# Finding the biaxial strain in the (001) plane that gives TiVO4 (Pmn2_1) a chosen band gap

For TiVO4 (Pmn2_1), the band gap should reach 1.28 eV, within 0.01 eV. The task is to find the biaxial strain in the (001) plane at which this happens. Each run is a PBE+U calculation in VASP. A relaxation with PBEsol was done first. The calculations here use the resulting structures. Runs are possible only at the following settings: 0, +0.5, +1 and +1.5 %.

I started at +1 %. This gives 1.25 eV.

So far the value is too low. A single run cannot show the direction. The next run is at +0.5 %. It gives 1.22 eV.

A straight line through the last two runs reaches the target at about +1.50 %. The nearest available setting is +1.5 %. It gives 1.28 eV.

This is within the tolerance. The search is complete.